The candidates are 10 point defects in crystals that contain germanium, and the target is a change in volume per atom of -3.0 %, within 0.1 %. Calculations with PET-OMAD-S+D3(BJ) in UPET 0.3.1 treat them one at a time.

For each candidate, the distance to the site's neighbours is known from earlier calculations and appears in the following table.

```json
[
  {"candidate": "GeC", "crystal structure": "P3m1", "defect": "B-doped, cell of 30 atoms", "mean distance to neighbours (Å)": 1.732},
  {"candidate": "SiGeO4", "crystal structure": "P-42_1m", "defect": "Sn-doped, cell of 24 atoms", "mean distance to neighbours (Å)": 1.995},
  {"candidate": "ZnGeSb2", "crystal structure": "I-42d", "defect": "Cd-doped, cell of 32 atoms", "mean distance to neighbours (Å)": 2.709},
  {"candidate": "Si7Ge2C3", "crystal structure": "Cm", "defect": "Bi-doped, cell of 36 atoms", "mean distance to neighbours (Å)": 2.578},
  {"candidate": "Ge5Sn3", "crystal structure": "P3m1", "defect": "Tl-doped, cell of 32 atoms", "mean distance to neighbours (Å)": 2.594},
  {"candidate": "Si7Ge6C", "crystal structure": "R3", "defect": "Ga-doped, cell of 28 atoms", "mean distance to neighbours (Å)": 2.379},
  {"candidate": "GeSiC2", "crystal structure": "P-6m2", "defect": "N-doped, cell of 36 atoms", "mean distance to neighbours (Å)": 1.802},
  {"candidate": "ZnCu2GeS4", "crystal structure": "I-42m", "defect": "Ga-doped, cell of 40 atoms", "mean distance to neighbours (Å)": 2.262},
  {"candidate": "Ti4GeC3", "crystal structure": "P-43m", "defect": "P-doped, cell of 32 atoms", "mean distance to neighbours (Å)": 2.324},
  {"candidate": "MgGeP2", "crystal structure": "I-42d", "defect": "Sb-doped, cell of 32 atoms", "mean distance to neighbours (Å)": 2.481}
]
```

Within point defects in crystals that contain germanium, those with a larger distance to the site's neighbours have mostly shown a larger change in volume per atom in earlier results, and the selection follows this rule.

For Bi-doped Si7Ge2C3, the first candidate, the result is 1.8 %. This is too high, so a crystal with a smaller distance to the site's neighbours is next: N-doped GeSiC2, with 1.802 Å. It gives -1.7 %. The next candidate, B-doped GeC, has a smaller distance to the site's neighbours of 1.732 Å, chosen because the last result was too high. Its result is -3.0 %. With this result the crystal sought is found, and no further candidates are examined.